**Finding a crystal of a chosen formation energy among crystals that contain tungsten**

Which of 11 crystals that contain tungsten has a formation energy of -0.67 eV/atom, within 0.03 eV/atom? Candidates are calculated one after another with MACE-MPA-0+D3(BJ), run in MACE.

Earlier calculations give the following values of mean nearest-neighbour distance for the candidates.

```
candidate  structure  mean nearest-neighbour distance (Å)
W4SeS7            Cm                                2.417
WSeS           P-3m1                                2.452
W2TeS3          Imm2                                2.458
WMoSe4          Pmmn                                2.530
W2MoSeS5          Cm                                2.420
W2SeS3          Pmm2                                2.431
WMoTe4         P-6m2                                2.723
W4MoS10           Cm                                2.407
W2MoSe2S4         Cm                                2.434
WMo3Se4S4         Cm                                2.448
WMoTe4            Cm                                2.711
```

Previous results for crystals that contain tungsten indicate that a larger mean nearest-neighbour distance mostly comes with a higher formation energy. Candidates were chosen with this in mind.

For W2MoSeS5, taken first, the formation energy is -0.90 eV/atom. The value lies below the target. A larger mean nearest-neighbour distance is therefore sought, and WMoSe4, at 2.530 Å, gives -0.65 eV/atom. The crystal sought has been found.